Among 11 crystals that contain gallium, I searched for the one whose band gap is 1.5 eV, with a tolerance of 0.1 eV. I calculated the band gap for each candidate in turn using PBE in GPAW. Before these calculations, I had relaxed the crystal structures with PBEsol.

I started from the known mean atomic mass of the candidates, listed below.

| candidate | structure | mean atomic mass (u) |
|---|---|---|
| Ga4GeO8 | C2/m | 36.89 |
| GaNi2Sb | Pmn2_1 | 77.22 |
| AlGa2As3 | Cc | 65.20 |
| Ga3B3AsN5 | Cm | 32.21 |
| GaInAs2 | Cm | 83.60 |
| GaIn5As3P3 | Cm | 80.13 |
| Ga5InAs6 | Pmm2 | 76.08 |
| Al4GaAsP4 | I-4 | 37.65 |
| NaGaTeS | R3m | 63.09 |
| AlGaAg2S4 | I-4 | 55.09 |
| Al5GaIn2As8 | I-4m2 | 64.60 |

Since earlier results for crystals that contain gallium show that a higher mean atomic mass mostly means a smaller band gap, I used the mean atomic mass to decide where to look next.

1. I began the search with NaGaTeS and obtained 1.0 eV.
2. Since the result was below the target, I moved to a lower mean atomic mass and tried AlGaAg2S4 (55.09 u), which gave 1.5 eV.

I took this crystal as the answer, having made two runs.